Target: a minimum direct gap of 2.054 eV for ScInAg2O4 (P-3m1), within 0.004 eV, set by biaxial strain in the (0001) plane. Runs use r2SCAN+rVV10 in VASP 6.6.1. Before these calculations, each structure was relaxed with PBEsol. Calculations are available only at -1, 0, +1 and +2 %.

Starting at 0 % gives 2.079 eV.

The result exceeds the target, and one run cannot show the way, so a run at -1 % follows. It yields 2.096 eV.

The change went the wrong way. At +1 %, on the other side, the result is 2.052 eV.

The result is within the tolerance, so the search stops here, after three runs.

Exactly 2.054 eV lies at about +0.93 %, by interpolation between runs.